Screening films with (100) faces for a given electron affinity

The aim is to find which of 16 films with (100) faces has an electron affinity of 3.25 eV, within 0.10 eV. The electron affinity is calculated for one candidate at a time, with PW91 in SIESTA. The geometries used here come from an earlier relaxation with PBEsol. The table below lists the band gap for each candidate. The values come from earlier calculations.

| candidate | crystal structure | film | band gap (eV) |
|---|---|---|---|
| YSc2InN4(100) | I-4m2 | 4.6 Å | 1.1 |
| SiGe(100) | I-4m2 | 5.9 Å, H-capped | 1.5 |
| GaIn4Sb5(100) | Imm2 | 4.6 Å | 1.2 |
| In2O3(100) | C2/m | 5.8 Å | 0.8 |
| MgZnO2(100) | Pmn2_1 | 8.2 Å | 2.3 |
| AlGa2P2N(100) | Imm2 | 3.6 Å | 1.1 |
| Ga3SbAs2(100) | C2 | 6.2 Å | 0.3 |
| VSnO4(100) | Cmmm | 13.0 Å | 0.4 |
| CsRbSe(100) | P4/nmm | 11.5 Å | 1.9 |
| ZrO2(100) | P4_2/nmc | 5.4 Å | 2.6 |
| In3SbAs2(100) | I-4m2 | 8.9 Å | 0.8 |
| LaTaSi2O8(100) | I-4m2 | 3.4 Å | 1.7 |
| Si3GeSn2(100) | I-4m2 | 6.2 Å, H-capped | 1.1 |
| Al3Ga2Sb5(100) | C2 | 9.7 Å | 0.5 |
| VZn2BAs4(100) | I-4 | 5.3 Å | 0.3 |
| HfO2(100) | – | 7 Å, O at the surface | 3.7 |

The choice of candidates rests on earlier results for films with (100) faces. In these, the electron affinity is mostly smaller where the band gap is larger.

1. The first candidate is Ga3SbAs2(100). Its electron affinity comes out as 4.60 eV.
2. The result is above the target. The next candidate, GaIn4Sb5(100), has a larger band gap of 1.2 eV and gives 3.55 eV.
3. Line through the last two results: band gap ≈ 1.5 eV. Nearest candidate left is SiGe(100) at 1.5 eV. It gives 3.22 eV.

With this result, the target of 3.25 eV is met within the tolerance. The crystal sought has thus been found.